**Which of the crystals that contain gallium has the band gap we want**

Here we have 10 crystals that contain gallium, and we want the one whose band gap is 1.7 eV, within 0.1 eV. We'll compute band gap candidate by candidate with PBEsol in VASP.

What we do know up front is the mean atomic mass of every candidate:

```
candidate	structure	mean atomic mass (u)
GaSb3	Fm-3m	109
Ga15InAs16	I-43m	74
MnGa3	Fm-3m	66
Ga2In2As3P	Cmm2	78
Ga3InN4	Cm	48
Ga3Au10Sn3	P1	158
GaAl3N4	P-43m	26
ScGaI6	P-1	110
GaIn7As8	F-43m	92
GaN	C222_1	42
```

Earlier results for crystals that contain gallium show that those with a higher mean atomic mass mostly have a smaller band gap. We can use that to guide the choice. We begin with GaSb3 and get a band gap of 0.0 eV. Since the result is below the target, we pick Ga3InN4 with its lower mean atomic mass of 48 u. That gives 0.8 eV. This is too low. A crystal with a lower mean atomic mass is next. This is GaAl3N4, with a mean atomic mass of 26 u. It gives 3.3 eV. A straight line through the last two results puts the target at a mean atomic mass of about 40 u. The closest remaining candidate is GaN, at 42 u, and it gives 1.7 eV. So this is the crystal we were looking for.